Finding the share of Si replaced by Sn that gives TiSi3O8 (P3m1) a chosen mean nearest-neighbour distance

Let's find the share of Si replaced by Sn at which the mean nearest-neighbour distance of TiSi3O8 (P3m1) hits 1.651 Å, within 0.008 Å. We use the unnamed code with PBEsol for each run. Keep in mind that runs are possible only at 0, 33.3, 66.7 and 100 %, and at no other setting.

A first run at 100 % gives 1.862 Å. Since the first run sat at one end of the range and its value was already too high, there is only one direction left to go. So we move to 66.7 %, which gives 1.738 Å.

If we draw a straight line through the last two points, it hits the target near 43 %. So we run at 33.3 %, the closest available setting, and get 1.667 Å. We keep going in the same direction, to 0 %, since the last step didn't reach the target. The result is 1.628 Å. We end up with 0 % and 33.3 %, two neighbouring settings whose results bracket 1.651 Å without either falling within the tolerance. The closer one is 33.3 %, at 1.667 Å. A straight line between them crosses the target at about 20 %.